# Determination of the strain along [100] under uniaxial stress that yields a target volume per atom in WSi2 (I4/mmm)

Calculations with optB88-vdW in CP2K 2026.2 are used to find the strain along [100] under uniaxial stress at which the volume per atom of WSi2 (I4/mmm) is 13.79 Å³, within 0.01 Å³. Only the settings -2.25, -1.5, -0.75 and 0 % are accessible to the calculations.

At -0.75 %, the first calculation yields 13.72 Å³. The current value is too low. It is known that stretching a crystal usually gives it more volume. The search therefore moves to 0 %, which yields 13.79 Å³. The result is within the tolerance, so the search is complete after two runs.